Here the target is a density of 4.859 g/cm³ for VSi2 (Fddd), within 0.006 g/cm³, and the quantity we vary is the biaxial strain in the (100) plane. Calculations are done with r2SCAN in the unnamed plane-wave code. Keep in mind that calculations are available only at -1.5, -1, -0.5 and 0 %, so the answer has to be one of these settings.

At −1 %, the first calculation yields 4.821 g/cm³.

So far the result is too low. Recall that stretching a crystal usually lowers its density. Following that, we try −1.5 % next and obtain 4.861 g/cm³.

That is within the tolerance, which ends the search after two runs.

The exact target of 4.859 g/cm³ would lie at about −1.475 %, according to an interpolation between the runs.